Using r2SCAN in VASP, candidates from 9 single layers are calculated one after the other until one has an in-plane Young's modulus within 3.00 N/m of 247.54 N/m.

Known mean nearest-neighbour distances of the candidates, taken from earlier calculations:

<table>
<tr><th>candidate</th><th>mean nearest-neighbour distance (Å)</th></tr>
<tr><td>InTe</td><td>2.8235</td></tr>
<tr><td>GeSb2Te2Se2</td><td>2.8600</td></tr>
<tr><td>TaTe2</td><td>2.7989</td></tr>
<tr><td>Mg2BrCl3</td><td>2.4785</td></tr>
<tr><td>Ga4TeSeS2</td><td>2.4301</td></tr>
<tr><td>PbClF</td><td>2.6963</td></tr>
<tr><td>BiOF</td><td>2.4147</td></tr>
<tr><td>WO2</td><td>2.0436</td></tr>
<tr><td>YTeI</td><td>3.0563</td></tr>
</table>

Previous data on single layers link a larger mean nearest-neighbour distance to a lower in-plane Young's modulus in most cases, and that steers which candidate comes next.

Starting with PbClF, the result is 53.53 N/m.

With the value too low, BiOF comes next for its smaller mean nearest-neighbour distance of 2.4147 Å, and it gives 104.82 N/m.

Too low. Next is WO2, which has a smaller mean nearest-neighbour distance (2.0436 Å), giving 248.21 N/m.

That matches the target within tolerance, and the search ends with this crystal.